Here we have 15 crystals of space group I-4m2, and we want the one whose maximum zone-centre phonon frequency without LO shift is 683.0 cm⁻¹, give or take 20.0 cm⁻¹. The maximum zone-centre phonon frequency without LO shift of each candidate gets calculated with LDA in CP2K 2026.2, one after the other. Earlier calculations have the volume per atom for all the candidates, listed below.

| candidate | volume per atom (Å³) |
|---|---|
| AlIn2AsP2 | 23.936 |
| AlIn2Sb2N | 24.778 |
| Ga3In2As5 | 24.314 |
| In2BSb3 | 27.739 |
| SnBiSbS4 | 24.464 |
| Ti2SiO2 | 15.001 |
| GeSn | 22.055 |
| Si5Sn | 21.494 |
| Si3GeC2 | 12.762 |
| SiGe5 | 21.403 |
| SnBiSbTe4 | 33.202 |
| GaIn2Sb2P | 28.675 |
| Si4GeSn | 21.862 |
| SnBiSbSe4 | 27.428 |
| Al3P2N | 16.071 |

Here is what guides the choice: among crystals of space group I-4m2, a larger volume per atom mostly goes with a lower maximum zone-centre phonon frequency without LO shift, going by earlier results. Our first calculation is for SiGe5, which comes to 402.3 cm⁻¹. The result lies below the target. The next candidate therefore has a smaller volume per atom, namely Si3GeC2 at 12.762 Å³, and gives 745.2 cm⁻¹. If the change between the last two results were linear, the target would sit at a volume per atom of about 14.329 Å³. Among those left, Ti2SiO2 is closest at 15.001 Å³. It gives 693.5 cm⁻¹. This is the crystal that meets 683.0 cm⁻¹, and we stop.